# Minimum optical phonon frequency of ZnCd3S4 (P-43m) as a function of pressure

The question addressed here is which pressure gives ZnCd3S4 (P-43m) a minimum optical phonon frequency of 54.39 cm⁻¹, with a tolerance of 0.70 cm⁻¹. The answer is obtained from LDA calculations in VASP. Calculations are available only at the following settings: 0, 1.5, 3, 4.5 and 6 GPa.

Starting at 6 GPa, the value obtained is 36.95 cm⁻¹. At the extreme setting used first, the computed value is too low. The remaining settings lie on a single side, and 4.5 GPa is taken next. It gives 42.97 cm⁻¹. A straight line through the last two runs reaches the target at about 1.7 GPa. The nearest available setting is 1.5 GPa, which gives 52.51 cm⁻¹. The direction of the last step was correct, though the target was not yet reached. A run at 0 GPa, further along, yields 55.95 cm⁻¹. The target of 54.39 cm⁻¹ lies between the results for 0 GPa and 1.5 GPa, which are neighbouring settings, but neither result is within the tolerance. The closer of the two is 0 GPa, with 55.95 cm⁻¹. Linear interpolation between the two results places the target at about 0.7 GPa.